### The work function of TiS (WC type) versus the thickness of a film with (11-20) faces, and where it meets the target

Here the goal is a work function of 3.940 eV for TiS (WC type), within 0.007 eV, and the setting to vary is thickness of a film with (11-20) faces. All runs use LDA in VASP. The crystal structures had been relaxed with PBEsol before these calculations. Runs were only possible at 6.4, 8.1, 9.7 and 11.3 Å, so the answer is limited to those points.

First try: 6.4 Å, which gives 4.031 eV. With the first run at the end of the range already too high, the search could only move one way. Running 9.7 Å gave 3.915 eV.

Since 6.4 Å and 9.7 Å bracket the target, I tried 8.1 Å, which lies between them, and got 3.945 eV. That is within tolerance of the target, so the search stops here.